Out of 9 crystals of space group I-42m that contain selenium, the search looks for one with a lattice parameter c of 13.4963 Å ± 0.0900 Å. Each candidate is calculated in turn with PBE in CP2K.

Listed below is the mean atomic mass of each candidate, which is known beforehand.

```
candidate   mean atomic mass (u)
TiZnCu2Se4                 69.53
ZnCu2GeSe4                 72.62
Zn4TeSeS2                  66.53
CdCu2SnSe4                 84.26
Rb3NbSe4                   83.15
Cu2ZnSnSe4                 78.38
HfZnCu2Se4                 85.86
Zr2HfTiSe8                 86.71
ZrZnCu2Se4                 74.95
```

Among crystals of space group I-42m that contain selenium, a higher mean atomic mass has mostly gone with a larger lattice parameter c in earlier results, and the search uses this as a guide.

HfZnCu2Se4 is taken first. Its lattice parameter c comes out as 11.4051 Å.

Too low, so the search moves to a higher mean atomic mass. Zr2HfTiSe8, with 86.71 u, gives 13.5111 Å.

The result is close enough to 13.4963 Å, so this is the crystal that was looked for. The search took two runs.